The aim is to identify one of 14 crystals of space group R3m with a maximum zone-centre phonon frequency without LO shift of 164 cm⁻¹, accurate to 20 cm⁻¹, and MACE-MPA-0 calculations in MACE 0.3.16 are carried out candidate by candidate. The volume per atom of each candidate is known from earlier calculations and is listed in the following table.

```
candidate    volume per atom (Å³)
Co2Cu3AgSn2                  14.7
Ga5SbAs4                     24.8
TaSiC2                       12.4
CoNiPt2Si2                   14.0
DyTlTeSe                     32.5
NiCu2Ru                      12.4
Hf2Ti2N3                     12.0
AlInBiP                      29.5
InAuTe2                      35.6
Sb7As                        31.2
HfSnPb2O6                    14.5
NaAgIBr                      29.5
AlB3P2N2                      9.9
Li4ZnGaAg2                   15.7
```

The choice of candidates was guided by earlier results for crystals of space group R3m, in which a larger volume per atom is mostly accompanied by a lower maximum zone-centre phonon frequency without LO shift. Beginning with HfSnPb2O6, one obtains a maximum zone-centre phonon frequency without LO shift of 731 cm⁻¹. Because the last value is too high, InAuTe2 is chosen next for its larger volume per atom of 35.6 Å³, yielding 168 cm⁻¹. As this result meets the target within the tolerance, this crystal is the one being looked for, and the search was complete after two runs.